The question considered here is which shear strain between [110] and [001] brings the minimum direct gap of BeTe (zinc blende) to 3.357 eV, to within 0.040 eV. It is answered by calculations in the unnamed code with PBEsol. Runs were possible at 0, +2.25, +4.5 and +6.75 % only, and the discussion below is confined to these settings.

A first run is made at 0 %, yielding 3.606 eV. With the initial run placed at the end of the range and its result lying above the target, every remaining candidate setting lies on a single side. Of these, +2.25 % is taken next, and it gives 3.361 eV. This lies within the tolerance, and the search therefore ends after two runs.